Task for NaS (P6_3/mmc): tune the strain along [0001] under uniaxial stress until the minimum direct gap hits 1.57 eV, within 0.01 eV. All runs use r2SCAN in Quantum ESPRESSO 7.5. The structures come from an earlier relaxation with PBE, a different method from the one used here. The only settings we can calculate are -1, -0.5, 0, +0.5 and +1 %.

At 0 % the calculation returns 1.55 eV. That is too low, and one run does not show which way to go. A second run at +0.5 % gives 1.53 eV. Drawing a straight line through the last two points puts the target near −0.50 %. At −0.5 %, the nearest option, we obtain 1.57 eV. That is within the tolerance. The search takes three runs in total.